The task is to find a crystal among 10 crystals of four elements whose longitudinal speed of sound is 5.628 km/s. A deviation of 0.200 km/s is allowed. We calculate one candidate after another with PET-OMat-S in UPET.

We already have the mean atomic mass of each candidate. The table shows these values.

```
candidate    structure  mean atomic mass (u)
ZrHfNiP         P2_1/m                 89.85
TiNbCoSi2        I-4m2                 51.18
K2TiWO6         P4/mmm                 40.59
Lu3YNi4Sb4       P-43m                111.30
Ga2In4As3P3         Cm                 76.37
Pd4PtRuBi6         R-3                164.64
Rb2CuPbBr6       Fm-3m                 92.11
TaNb2V3N6          P-6                 50.30
Ga3InSb3As          Cm                 95.52
MnFeNi5Ru         Pmm2                 63.16
```

The choice is guided by earlier results for crystals of four elements. In those, the mean atomic mass and the longitudinal speed of sound mostly move in opposite directions. A higher mean atomic mass therefore points to a lower longitudinal speed of sound.

The first candidate is TaNb2V3N6. Its longitudinal speed of sound comes out as 7.978 km/s.

Too high. We move to a higher mean atomic mass and choose Rb2CuPbBr6 (92.11 u). The result is 2.778 km/s.

Draw a straight line through the last two points. It meets the target at a mean atomic mass of about 69.19 u. We take MnFeNi5Ru, with 63.16 u, which gives 5.680 km/s.

This is the crystal we were looking for. The search stops here.